## Search for the biaxial strain in the (001) plane that gives NbCd (Pmma) the wanted volume per atom

At which biaxial strain in the (001) plane does the volume per atom of NbCd (Pmma) reach 19.393 Å³, within 0.010 Å³? This was determined with CHGNet 0.3.0 calculations in the chgnet package. Only the settings -0.5, 0, +0.5 and +1 % were accessible in the calculations.

A value of 19.305 Å³ is obtained in the first run, at 0 %.

Given that stretching a crystal usually gives it more volume, and that the value so far is too low, the next setting is +0.5 %. It gives 19.390 Å³. Since this is within the tolerance, no further runs are needed, and the search is complete after two runs.